**Biaxial strain in the (111) plane needed to reach a target density for NbCr2 (cubic Laves)**

Sought here is the biaxial strain in the (111) plane that gives NbCr2 (cubic Laves) a density of 7.90 g/cm³ within 0.01 g/cm³. The values come from PBE in VASP 6.6.1. At settings other than -2, -1, 0, +1 and +2 %, no runs can be done.

The search begins at 0 %, with a result of 7.83 g/cm³.

Next is -1 %, chosen because stretching a crystal usually lowers its density and the value so far is too low. It gives 7.90 g/cm³.

The target of 7.90 g/cm³ is met within the tolerance, and the search is complete after two runs.